Question: at which pressure does the Grüneisen parameter of AlCo (CsCl type) reach 1.625, within 0.006? The answer is obtained from PBEsol calculations in Quantum ESPRESSO. Calculations are available only at 0, 3, 6, 9 and 12 GPa.

An initial calculation at 0 GPa gives 1.672.

The value from the first run, taken at the outermost setting, was too high. This left one side of the range open, and 3 GPa was tried next, with the result 1.629. The deviation from the target 1.625 is within the tolerance, so the search stops here.